## Search over biaxial strain in the (0001) plane for a chosen mean nearest-neighbour distance of TiMoN2 (P-3m1)

Which biaxial strain in the (0001) plane gives TiMoN2 (P-3m1) a mean nearest-neighbour distance of 2.133 Å, within 0.001 Å? Each run is a PBEsol calculation in VASP 6.6.1. Runs are limited to 0, +0.5, +1 and +1.5 %.

At 0 % the calculation gives 2.129 Å. Current value: too low. It is known that stretching a crystal usually moves its atoms apart. This points to +1 % as the next setting, and it gives 2.138 Å. From a linear estimate, the target lies at about +0.44 %. Running the nearest setting, +0.5 %: 2.133 Å. That is near enough to 2.133 Å, so the search ends after three runs.